The question is at which strain along [0001] under uniaxial stress the uniaxial stress of AlIn2N3 (P-3m1) reaches -4.5 GPa, within 0.9 GPa. This is answered by calculations with PBEsol in Quantum ESPRESSO. Runs can only be performed at the following settings: -2.4, -1.2, +1.2 and +2.4 %.

The initial run was done at -2.4 % and yields -9.3 GPa. The value so far is too low. Since more stretching needs more tensile stress, the next run uses -1.2 %, which gives -4.6 GPa. That lies within the tolerance, and no further runs were needed.